Runs with HSE06 in VASP are used to find the biaxial strain in the (110) plane at which ScVO4 (I4_1/amd) reaches a band gap of 4.270 eV. A deviation of up to 0.010 eV is accepted. We can run at -3, -1.5, 0, +1.5 and +3 %. No other settings are possible.

First run: at 0 %, the value is 4.232 eV. This lies below the target. A second run at +1.5 % should show which way to go. It yields 4.171 eV. A straight line through the last two runs reaches the target at about -0.9 %. The nearest available setting is -1.5 %. It gives 4.291 eV. Between -1.5 % and 0 % the result passes the target of 4.270 eV. Still, neither setting comes within the tolerance. We report -1.5 %, with 4.291 eV, as the closest. The target would be reached at about -1.0 % on a straight line between them.